**Finding a crystal with a target density among crystals of space group P-3m1**

This search asks which of 14 crystals of space group P-3m1 reaches a density of 5.32 g/cm³, with a tolerance of 0.20 g/cm³. The calculations use r2SCAN+D3(BJ) in VASP and treat the candidates one by one. The table below gives the mean atomic mass of each candidate, a value we already know before the search begins.

| candidate | mean atomic mass (u) |
|---|---|
| GaInTeSe | 97.8 |
| TiN2O6F2 | 19.1 |
| ZrSeS | 67.4 |
| HfWS4 | 81.8 |
| MgH2O2 | 11.7 |
| Al2TeSe | 65.1 |
| PbP | 119.1 |
| TaMoS4 | 67.5 |
| In4Se3S | 91.0 |
| ZrHf2TiSe8 | 94.0 |
| BeS | 20.5 |
| CaMg2Bi2 | 101.3 |
| BeSe | 44.0 |
| Zr2TiVS8 | 44.8 |

Earlier work on crystals of space group P-3m1 shows a trend that helps here, since a higher mean atomic mass tends to come with a higher density. Following this trend, we can pick the next candidate more sensibly. A first calculation for MgH2O2 gives 2.52 g/cm³. The result is too low. Following our rule, we turn to Al2TeSe, which has a higher mean atomic mass of 65.1 u, and obtain 3.87 g/cm³. This is too low, so we next try a crystal with a higher mean atomic mass: In4Se3S, whose mean atomic mass is 91.0 u. It gives 5.24 g/cm³. With this result we have found the crystal we were after, and no further calculations are needed. In total, the search for 5.32 g/cm³ took three runs.